Which of 12 crystals of three elements has a shear modulus of 33 GPa, within 2 GPa? This was determined by calculating the shear modulus of one candidate at a time in UPET 0.3.1 with PET-OMat-S+D3(BJ). Values of volume per atom known from earlier calculations are listed below for each candidate:

```json
[
  {"candidate": "In4Se3S", "structure": "R3m", "volume per atom (Å³)": 28.5},
  {"candidate": "Hg4TeSe3", "structure": "P-43m", "volume per atom (Å³)": 30.9},
  {"candidate": "TaV3O10", "structure": "P1", "volume per atom (Å³)": 10.9},
  {"candidate": "Hf3Si3N8", "structure": "Imm2", "volume per atom (Å³)": 11.3},
  {"candidate": "Al4Se3S", "structure": "Cm", "volume per atom (Å³)": 23.7},
  {"candidate": "YSc4N5", "structure": "C2/m", "volume per atom (Å³)": 11.9},
  {"candidate": "Al3AsP2", "structure": "Imm2", "volume per atom (Å³)": 21.0},
  {"candidate": "Ga3Te2Se", "structure": "Cm", "volume per atom (Å³)": 28.2},
  {"candidate": "Zn3CdO4", "structure": "Pmm2", "volume per atom (Å³)": 13.1},
  {"candidate": "Sb4Te5Se", "structure": "Cm", "volume per atom (Å³)": 30.9},
  {"candidate": "W2TeSe3", "structure": "Imm2", "volume per atom (Å³)": 21.3},
  {"candidate": "GaAlAs2", "structure": "R3m", "volume per atom (Å³)": 22.9}
]
```

The choice was guided by a trend seen in earlier results for crystals of three elements: a larger volume per atom mostly comes with a lower shear modulus. A first calculation for Hf3Si3N8 yields 48 GPa. This is too high, so a crystal with a larger volume per atom is taken next: Zn3CdO4, with a volume per atom of 13.1 Å³. It gives 33 GPa. The result lies within tolerance, so this is the crystal being searched for.